Among 12 point defects in crystals that contain yttrium, we look for one with a maximum gap near the Fermi level of 2.5 eV, to within 0.1 eV. Each candidate is calculated in turn, with PBEsol in GPAW. For reference, these are the changes in volume per atom of the candidates from earlier calculations.

```
candidate,crystal structure,defect,change in volume (%)
Y2ScInN4,R-3m,"Hf-doped, cell of 32 atoms",-0.197
LaYAl2O6,R32,"Pb-doped, cell of 40 atoms",5.722
LiYSe2,R-3m,25% Zr,-3.550
YF3,ReO3 type,"Mn-doped, cell of 32 atoms",-3.484
YAlO3,R-3c,25% Cd,11.512
Y2Ti2O7,Fd-3m,"Se-doped, cell of 44 atoms",7.410
YNbO4,P2/c,"Mo-doped, cell of 24 atoms",-0.130
NaYS2,R-3m,14.3% Cd,-1.288
YVO4,I4_1/amd,"Hf-doped, cell of 36 atoms",2.713
NaLiY2S4,C2/m,25% Hf,-3.831
YPtSb,half-Heusler,12.5% Ge,-0.790
LuYTa2O8,C2,12.5% F,0.956
```

Among point defects in crystals that contain yttrium, a larger change in volume per atom mostly goes with a larger maximum gap near the Fermi level, according to earlier results. That helps us pick the next candidate. Starting with YPtSb with 12.5% Ge, we get 0.4 eV. The value is too low. Going to a larger change in volume per atom, the next candidate is Pb-doped LaYAl2O6 at 5.722 %, giving 2.1 eV. Drawing a straight line through the two latest results, we expect the target near a change in volume per atom of 7.254 %. We take Se-doped Y2Ti2O7 (7.410 %) and get 2.5 eV. This is the crystal we were looking for, found after three runs.